This section finds the strain along [11-20] under uniaxial stress that gives Ca2IN (R-3m) a mean nearest-neighbour distance of 2.6365 Å. The tolerance is 0.0020 Å. PBEsol calculations in VASP 6.6.1 are used. Runs are possible only at -3, -2, -1 and 0 %.

A first calculation at 0 % yields 2.6697 Å. The last result is too high, and stretching a crystal usually moves its atoms apart. The next setting is -2 %. It yields 2.6478 Å.

A straight line through the last two runs reaches the target at about -3.0 %. The nearest available setting is -3 %. It gives 2.6372 Å. This lies within the tolerance. The search stops here, after three runs.